# Protocol: selecting one of the crystals of space group Pm by its density

Aim: a crystal among 9 crystals of space group Pm with a density of 4.9 g/cm³, within 0.1 g/cm³. Method: r2SCAN+rVV10 in VASP 6.6.1, one candidate at a time.

The table lists the known mean atomic mass of each candidate.

| candidate | mean atomic mass (u) |
|---|---|
| Sn4Se3S | 93.0 |
| ReMo3Te4Se4 | 108.4 |
| Sn4TeSe2S | 99.1 |
| Sn4Te2Se3S3 | 88.6 |
| Ta3WTe7Se | 141.6 |
| HfPtSe2S2 | 99.3 |
| Pb4Bi4Te5Se5 | 149.9 |
| Si3Ge11Sn2 | 70.0 |
| TiSnSeS3 | 57.0 |

For crystals of space group Pm, earlier results show the mean atomic mass and the density mostly rising together: a higher mean atomic mass, a higher density. I choose the candidates with this in mind.

The first candidate is Sn4Te2Se3S3, which gives 5.5 g/cm³.

The last value is too high. I continue with Si3Ge11Sn2, whose mean atomic mass of 70.0 u is lower, and get 4.9 g/cm³.

With this crystal the target is met, and I end the search after two runs.